There are 12 crystals of space group I-4m2 to choose from. We look for one with a maximum zone-centre phonon frequency without LO shift of 279.20 cm⁻¹, within 10.00 cm⁻¹, calculating one candidate at a time with PBEsol in VASP 6.6.1. The bulk modulus of each candidate has been calculated before. The table that follows reports these results.

\begin{tabular}{lr}
\hline
candidate & bulk modulus (GPa) \\
\hline
MgCd2Te3 & 39.7 \\
Al5SbAs4 & 67.8 \\
MgHg2Te3 & 39.6 \\
Mg3Se2S & 51.3 \\
ZnCd2S3 & 66.5 \\
MgZn2Te3 & 45.1 \\
YScIn2N4 & 179.4 \\
In2CuSbS2 & 59.4 \\
Zr2SiGeO8 & 212.3 \\
Al2InAsP2 & 75.1 \\
PdPtSi & 207.3 \\
NbNiRuSi2 & 217.2 \\
\hline
\end{tabular}

Earlier work on crystals of space group I-4m2 shows a common tendency. Those with the higher bulk modulus mostly also have the higher maximum zone-centre phonon frequency without LO shift. The next candidate is chosen with this in mind. A first calculation for Al5SbAs4 gives a maximum zone-centre phonon frequency without LO shift of 373.50 cm⁻¹. The next candidate, MgHg2Te3, has a lower bulk modulus of 39.6 GPa, since the last result was too high. It gives 253.91 cm⁻¹. Through the two latest results we draw a straight line, which meets the target near a bulk modulus of 45.6 GPa. We take MgZn2Te3, with 45.1 GPa, and obtain 285.54 cm⁻¹. With this result the target is met within the tolerance. This crystal is the answer, and the search took three runs.